A formation energy of -0.493 eV/atom, to within 0.090 eV/atom, is the aim of a search among 10 crystals of three elements. Candidates are calculated one at a time with PBE+U in VASP.

Values of the mean atomic mass are known for all candidates and are summarised below.

| candidate | mean atomic mass (u) |
|---|---|
| K2Mn6O13 (C2/m) | 29.3 |
| Gd3Ho2Ga3 (P6_3/mcm) | 126.3 |
| VAg2O3 (P2_1/c) | 52.4 |
| SrMn4O7 (C2/c) | 34.9 |
| CdNi11O16 (P-4m2) | 36.2 |
| KCrF4 (Fd-3m) | 27.8 |
| Sr2EuIn7 (Cmcm) | 113.1 |
| MnSe2O5 (C2/c) | 36.6 |
| K3VF7 (P4/mbm) | 27.4 |
| Gd2Ga7Au (P4mm) | 100.0 |

The choice is guided by earlier results for crystals of three elements, in which those with a higher mean atomic mass mostly have a higher formation energy.

K3VF7 is calculated first and yields -3.122 eV/atom. Too low a value is obtained, so the search moves to a higher mean atomic mass. For Sr2EuIn7, with 113.1 u, the result is -0.402 eV/atom. A straight line through the last two results places the target at a mean atomic mass of about 110.2 u. Of the remaining candidates, Gd2Ga7Au comes nearest (100.0 u) and gives -0.448 eV/atom. This crystal matches the target of -0.493 eV/atom, and the search is stopped.